The question is which of 10 crystals of space group P-31m has a band gap of 10.675 eV, within 0.300 eV. The band gap is calculated for one candidate at a time with G0W0@PBE in VASP 6.6.1. The crystal structures were relaxed beforehand with PBE.

Each candidate comes with a known mean atomic mass, listed here.

```
candidate  mean atomic mass (u)
PbAs2O6                    50.3
CaAs2O6                    31.8
Li2ZrF6                    24.3
BaSb2O6                    53.0
SrAs2O6                    37.1
Li2HfF6                    34.0
CdAs2O6                    39.8
PbSb2O6                    60.7
HgAs2O6                    49.6
Li2SnF6                    27.4
```

Among crystals of space group P-31m, earlier results indicate that a higher mean atomic mass usually goes with a smaller band gap. That trend is used to guide the search.

The first candidate is BaSb2O6, and its band gap comes out at 4.737 eV. The value falls short, so the next choice is CaAs2O6, whose mean atomic mass of 31.8 u is lower. Its result is 5.504 eV. That is too low, so the next candidate should have a mean atomic mass that is lower: Li2ZrF6, with 24.3 u. It gives 10.872 eV. This is the crystal we were looking for, so the search stops here.